## Finding the thickness of a film with (110) faces that gives BAs (zinc blende) a chosen ionisation energy

For BAs (zinc blende), we search for the thickness of a film with (110) faces that brings the ionisation energy to 5.41 eV, allowing a deviation of 0.01 eV. All runs use LAK in VASP 6.6.1. The crystal structures used here had been relaxed beforehand with PBEsol. Only the following settings are available for runs: 6.8, 10.1, 13.5 and 16.9 Å.

Starting at 13.5 Å, we find 5.35 eV. Too low, but a single point says nothing about the slope. We therefore run at 6.8 Å, which gives 5.53 eV. The results at 6.8 Å and 13.5 Å bracket the target. A run at 10.1 Å, between the two, yields 5.41 eV. Since this is within the tolerance, the search is finished after three runs.